# Determination of the pressure at which SnSiO4 (P2_1/c) reaches a specified band gap

The question addressed here is what pressure gives SnSiO4 (P2_1/c) a band gap of 2.12 eV, within 0.02 eV. It is answered by a sequence of PBEsol calculations in Quantum ESPRESSO. Calculations are available only at the following settings: 0, 2.5, 5 and 7.5 GPa.

Starting at 2.5 GPa, the value obtained is 2.21 eV.

Being too high, this value calls for a second run, since the direction cannot be inferred from one point. At 5 GPa the result is 2.32 eV.

From the last two runs, a linear estimate puts the target at about 0.5 GPa. Of the settings available, 0 GPa lies closest, and there the result is 2.11 eV.

The result is within the tolerance, so no further run is needed. In total, three runs were made.